## La2PdO4 (I4/mmm): setting the density by means of the pressure

A search was made for the pressure at which the density of La2PdO4 (I4/mmm) equals 7.28 g/cm³ to within 0.02 g/cm³, using r2SCAN as implemented in VASP 6.6.1. Calculations are available only at 0, 2, 4, 6 and 8 GPa, so the search is confined to these settings.

At 0 GPa, the initial run yields 7.17 g/cm³.

Because pressure raises the density, a result that is too low points to the side of the range where 4 GPa lies, and the run at that setting gave 7.37 g/cm³.

The straight line connecting the two latest results crosses the target at about 2.2 GPa, and the nearest available choice, 2 GPa, gives 7.27 g/cm³.

That result falls within the tolerance, which brought the search to an end.